We search 11 sheets that contain gallium for a minimum direct gap of 1.506 eV, within 0.060 eV. Each candidate needs its own calculation. These use PBE+D3(BJ) in GPAW 26.7.0.

We start from known values. The table shows the mean nearest-neighbour distance of each candidate, taken from earlier calculations.

```
candidate                     form  mean nearest-neighbour distance (Å)
GaS          turned 180°, S over S                               2.3561
Ga5InSe6                  2 layers                               2.4871
Ga4Te2SeS                 3 layers                               2.4806
Ga3InSe2S2                2 layers                               2.4207
GaTe          parallel, Te over Te                               2.5640
GaInTeSe      parallel, Te over In                               2.6428
Ga4In2Se3S3               2 layers                               2.4323
GaInTe2                   3 layers                               2.6896
Ga3InSe4                  2 layers                               2.4973
Ga3SeS2               single layer                               2.3816
GaTlTeSe              single layer                               2.6703
```

We know something about sheets that contain gallium from earlier results. When their mean nearest-neighbour distance rises, their minimum direct gap mostly falls. So a candidate with a larger mean nearest-neighbour distance likely has a smaller minimum direct gap. First comes Ga4Te2SeS. The calculated minimum direct gap is 0.933 eV. Too low. We move to a smaller mean nearest-neighbour distance and choose GaS (2.3561 Å). The result is 2.338 eV. Draw a straight line through the last two points. It meets the target at a mean nearest-neighbour distance of about 2.4298 Å. We take Ga4In2Se3S3, with 2.4323 Å, which gives 1.513 eV. The tolerance is met. We have found the crystal we were looking for.